For Zn3CdTe2Se2 (Pm), we look for the biaxial strain in the (001) plane that gives a strain normal to the plane of -1.1 % within 0.2 %. The strain normal to the plane is calculated with SevenNet-0, using SevenNet. Runs can be done at -2.4, -1.2, +1.2 and +2.4 %, and at no other setting.

Run 1 is at +2.4 % and gives -2.1 %. The next run uses -1.2 % and gives 1.2 %. This choice follows from two facts: the value so far is too low, and a crystal that is stretched in a plane usually gets thinner across it. A linear estimate from the last two runs puts the target near +1.3 %. We use the closest available setting, +1.2 %. It gives -1.1 %. This is within the tolerance, so the search ends.